A search of crystals of three elements for a chosen Debye temperature

Which of 11 crystals of three elements comes to a Debye temperature of 162.4 K, give or take 20.0 K? To find out, PW91 calculations in SIESTA 5.4.2 are run for one candidate at a time.

The candidates are listed below together with their known mean atomic mass.

| candidate | mean atomic mass (u) |
|---|---|
| CuAg5Sn2 (Pmm2) | 105 |
| LuIn2Si (P4/mmm) | 108 |
| LiNbO3 (R-3) | 30 |
| AlInO3 (R3m) | 38 |
| Na3LiBr4 (P-43m) | 49 |
| MgSnN2 (R3m) | 43 |
| GaAlN2 (P3m1) | 31 |
| HgCdSe2 (P3m1) | 118 |
| Al3P2N (I-4m2) | 26 |
| MgSiAs2 (I-42d) | 51 |
| Cd2SeS (P3m1) | 84 |

Earlier results for crystals of three elements point to a tendency for the Debye temperature to be lower when the mean atomic mass is higher, and the search makes use of this.

Starting with CuAg5Sn2, the calculation gives 204.2 K.

As the result is too high, the search moves to a higher mean atomic mass and takes LuIn2Si (108 u), which comes out at 208.6 K.

With LuIn2Si the value went the wrong way, despite what the mean atomic mass suggested, so more than the mean atomic mass is at work here. Further candidates follow. To bring the result down, a crystal with a higher mean atomic mass is needed, and HgCdSe2, with a mean atomic mass of 118 u, gives 158.5 K.

With this the result falls inside the tolerance, which identifies the crystal that was looked for.